The aim is the share of Bi replaced by As giving Bi (R-3m) a lattice parameter a of 4.52 Å, within 0.04 Å, found by r2SCAN+D3(BJ) calculations in VASP. The runs are restricted to 0, 12.5, 62.5 and 100 %.

Run one, at 62.5 %, gives 4.09 Å.

To learn which way raises the value, which is too low, a second run at 100 % follows, with 3.76 Å.

A linear estimate places the target at about 14 %. The run at the nearest setting, 12.5 %, yields 4.43 Å.

By a straight line through the two latest runs, the target lies at about 1 %, so 0 % is next, giving 4.52 Å.

The target of 4.52 Å is thus met within the tolerance.